Which of 8 crystals of space group P4/mmm has a maximum zone-centre phonon frequency without LO shift of 303.14 cm⁻¹, to within 20.00 cm⁻¹? The maximum zone-centre phonon frequency without LO shift is calculated for one candidate at a time, with PET-OMat-S in UPET.

The following table gives the mean nearest-neighbour distance for each candidate, as found in earlier calculations.

| candidate | mean nearest-neighbour distance (Å) |
|---|---|
| Sc3GaN4 | 2.191 |
| TaVC2 | 2.168 |
| HfGeN2 | 2.245 |
| TaVRh2 | 2.679 |
| Ca2TaFeO6 | 2.095 |
| Mg2Ge2Te3Se | 2.873 |
| FeNi6Pt | 2.497 |
| Ca2TiRuO6 | 2.098 |

Among crystals of space group P4/mmm, a larger mean nearest-neighbour distance has mostly gone with a lower maximum zone-centre phonon frequency without LO shift in earlier results. This helps us decide which candidate to try. The first candidate is Mg2Ge2Te3Se, whose maximum zone-centre phonon frequency without LO shift comes out at 235.54 cm⁻¹. To bring the value up, we pick a crystal with a smaller mean nearest-neighbour distance: FeNi6Pt, at 2.497 Å. This gives 273.24 cm⁻¹. From a straight line through the two most recent results, we need a mean nearest-neighbour distance of about 2.199 Å. Sc3GaN4, with 2.191 Å, is the closest of the remaining candidates and gives 658.77 cm⁻¹. Since the value is too high, we try HfGeN2, whose mean nearest-neighbour distance is larger at 2.245 Å. The result is 502.21 cm⁻¹. Over four runs, no crystal matched. Taking the results and the search rule together, the mean nearest-neighbour distance of the crystal sought ought to lie between 2.245 Å and 2.497 Å. No candidate left untried has a value in that range, so the search ends here. The best result was 273.24 cm⁻¹, for FeNi6Pt.